My goal was a Fermi velocity of 5.845 ×10⁵ m/s for TaW (Cmme), within 0.009 ×10⁵ m/s, by adjusting the biaxial strain in the (100) plane. I did the calculations in GPAW 26.7.0 at the PBEsol level. The settings available to me are -1, -0.5, 0, +0.5 and +1 %, and nothing in between.

The first calculation was at 0 %. It came out at 5.921 ×10⁵ m/s.
That is too high, and from one run I couldn't tell which way to go, so I tried -0.5 % next. It gave 5.968 ×10⁵ m/s.
A linear estimate from the two latest runs gives about +0.81 %. The nearest available setting is +1 %, and there the result was 5.848 ×10⁵ m/s.
Close enough to the target, so I stopped here.